Finding a given transverse speed of sound among crystals of space group P4/mmm

Goal: a transverse speed of sound of 3.11 km/s, within 0.08 km/s, among 9 crystals of space group P4/mmm. Method PBEsol, program SIESTA 5.4.2, one crystal per run.

Volume per atom for each candidate, from earlier calculations:

```
candidate  volume per atom (Å³)
MgSnSe2                   24.20
YScN2                     12.88
ZrTaCN                    11.42
BaSrSbCl                  35.58
ScH2F                     14.95
MgCdO2                    11.65
KNaH2                     18.30
MgSnS2                    21.23
MgSnTe2                   29.10
```

For crystals of space group P4/mmm, earlier results give a trend: where the volume per atom is larger, the transverse speed of sound is mostly lower. The choice of candidates follows this.

Start with YScN2: 5.16 km/s. Above target, so larger volume per atom next: MgSnTe2, volume per atom 29.10 Å³, gives 2.28 km/s. A line through the last two points gives volume per atom near 24.43 Å³. MgSnSe2, at 24.20 Å³, is nearest. Result 2.53 km/s. Below target, so smaller volume per atom next: KNaH2, volume per atom 18.30 Å³, gives 3.07 km/s. This crystal fits. No further candidates checked.